We have 9 point defects in crystals that contain copper and want one with a maximum gap near the Fermi level of 0.24 eV, give or take 0.02 eV. Each candidate gets its own LDA calculation in CP2K 2026.2.

From earlier calculations, the change in volume per atom of each candidate is known. The values are as follows.

| candidate | crystal structure | defect | change in volume (%) |
|---|---|---|---|
| YCuSO | Pmm2 | F-doped, +1.6% biaxial strain in the (001) plane, cell of 32 atoms | -0.8 |
| Cu2HgGeS4 | I-42m | Zn-doped, cell of 32 atoms | -1.7 |
| CuInS2 | P-4m2 | 25% Zn | -3.5 |
| Cu2HgSiSe4 | I-4 | B-doped, cell of 32 atoms | -2.5 |
| Cu3TeS3Cl | R3m | Se-doped, cell of 32 atoms | 0.2 |
| Mg2InCuS4 | I-42m | Cd-doped, cell of 32 atoms | 3.3 |
| AlCuSe2 | I-42d | Si-doped, cell of 32 atoms | 0.6 |
| ZnCu2GeS4 | I-42m | Cd-doped, cell of 40 atoms | 1.4 |
| Zn2GaCuS4 | I-42m | 12.5% Br | 5.2 |

Earlier results for point defects in crystals that contain copper show that those with a larger change in volume per atom mostly have a larger maximum gap near the Fermi level as well. This trend guides the choice of candidates.

The search starts with Cd-doped Mg2InCuS4. Its maximum gap near the Fermi level is 0.77 eV. That is too high, so we pick a crystal with a smaller change in volume per atom: CuInS2 with 25% Zn, with -3.5 %. It gives 0.25 eV. This is the crystal the search is after, found after two runs.